**What biaxial strain in the (001) plane gives Sr2TaRuO6 (P4/mmm) the density we are after**

The question is simple: for which biaxial strain in the (001) plane does the density of Sr2TaRuO6 (P4/mmm) come to 7.089 g/cm³, within a margin of 0.010 g/cm³? Calculations with r2SCAN in VASP supply the answer. Any answer has to come from a short list, since runs are available at -0.8, 0, +0.8 and +1.6 % and nowhere in between.

Starting at 0 %, we obtain 7.179 g/cm³. At this point the value is too high. It is well established that stretching a crystal usually lowers its density, so +0.8 % is the sensible next step. It gives 7.091 g/cm³. That is within the tolerance, so the search stops here.